This entry seeks the biaxial strain in the (010) plane at which TiNbV2O8 (Pm) has a mean nearest-neighbour distance of 1.862 Å. A deviation of 0.002 Å is accepted. The runs use PBEsol in VASP. Runs are available only at the following settings: -2, -1, 0, +1 and +2 %.

Starting at +1 % gives a value of 1.850 Å.

It is known that stretching a crystal usually moves its atoms apart. The value reached so far is too low. The next run therefore uses +2 %. Its result is 1.861 Å. This lies within the tolerance, and the search ends.